Here I looked for the biaxial strain in the (0001) plane that gives SiC (P6_3mc) a density of 3.20 g/cm³, allowing a deviation of 0.02 g/cm³. All runs used PBE+D3 in Quantum ESPRESSO 7.5. One thing to be aware of is that the setting cannot be varied freely. Runs are possible at -3, -1.5, 0, +1.5 and +3 % and at no other values.

A first run at +1.5 % gives 3.12 g/cm³. The current result is too low, and stretching a crystal usually lowers its density. Putting those two together, the next setting to try was 0 %. It gave 3.20 g/cm³. That is within the tolerance, so the search stops here.